Which biaxial strain in the (001) plane brings Hg8Te7Se (Pmm2) to the desired strain normal to the plane

Using PET-OMAD-S in UPET 0.3.1, I searched for the biaxial strain in the (001) plane at which the strain normal to the plane of Hg8Te7Se (Pmm2) equals −3.6 %, within a tolerance of 0.4 %. As it stands, we can compute results at -2.4, -1.2, +1.2 and +2.4 % and at no other settings.

A first run at +1.2 % gave a value of −2.0 %.

With the result too high, I relied on the fact that a crystal that is stretched in a plane usually gets thinner across it. That points towards +2.4 %, which gave −3.8 %. As this is within the tolerance, no further runs were needed. The search took two runs in total.